## Finding the biaxial strain in the (100) plane that gives NiPtSiGe (P2_1/m) a chosen mean nearest-neighbour distance

The goal is to find the biaxial strain in the (100) plane that gives NiPtSiGe (P2_1/m) a mean nearest-neighbour distance of 2.3553 Å, within 0.0004 Å. Calculations with PBE in VASP are used for this. The set of possible settings is -2.25, -1.5, -0.75 and 0 %, and no others can be run.

The search begins at 0 %. Here the result is 2.3610 Å. So far the result is too high. Since stretching a crystal usually moves its atoms apart, the next setting should be -1.5 %. The run with -1.5 % gives 2.3550 Å. The result of 2.3550 Å is within the tolerance. So the target is reached at -1.5 %. The search needed two runs.